**Selecting from crystals of space group R-3m by Young's modulus**

Target: a Young's modulus of 424.4 GPa, within 10.0 GPa, among 11 crystals of space group R-3m. Candidates are computed one by one using MACE-MPA-0 in MACE. Earlier calculations give the mean nearest-neighbour distance of each candidate:

\begin{tabular}{lr}
\hline
candidate & mean nearest-neighbour distance (Å) \\
\hline
Pb5SeS4 & 3.023 \\
ScNbO2 & 2.204 \\
Si5CN8 & 1.808 \\
Nb2BO & 2.256 \\
Sc5Al2N7 & 2.185 \\
LaTlS2 & 3.013 \\
Nb2V2MoC5 & 2.154 \\
Hf2FePt3 & 2.694 \\
Nb2FePt3 & 2.659 \\
Cu7Mo6 & 2.495 \\
LaCeH6 & 2.336 \\
\hline
\end{tabular}

Earlier results for crystals of space group R-3m show that those with a larger mean nearest-neighbour distance mostly have a lower Young's modulus, which guides the choice.

The search begins with Pb5SeS4, at 62.1 GPa.

Since the value is too low, we pick Si5CN8 with its smaller mean nearest-neighbour distance (1.808 Å) and obtain 420.3 GPa.

The result is within tolerance, so this is the crystal sought, and the search ends after two runs.